# A target mean nearest-neighbour distance among crystals of space group P6/mmm

We look for a crystal among 12 crystals of space group P6/mmm whose mean nearest-neighbour distance is 3.0748 Å, to within 0.0400 Å. Candidates are calculated one by one with PW91 in Quantum ESPRESSO.

For all candidates the mean atomic mass is already known. It is listed here.

```
candidate  mean atomic mass (u)
LaGa2                        93
CaCu5                        60
CaPt5                       169
LaCu2                        89
BaC2                         54
TaB2                         68
BaAu2                       177
BaSi2                        64
LaPd2                       117
BaAs2                        96
LaRu2                       114
BaSb2                       127
```

In earlier results for crystals of space group P6/mmm, the mean nearest-neighbour distance was mostly larger when the mean atomic mass was higher. The next candidate is chosen with this in mind.

1. For the first candidate, CaPt5, the mean nearest-neighbour distance comes out as 2.7650 Å.
2. Too low. Moving to a higher mean atomic mass, the search takes BaAu2, at 177 u, which returns 3.0557 Å.

That matches the target of 3.0748 Å, so this crystal is the one sought.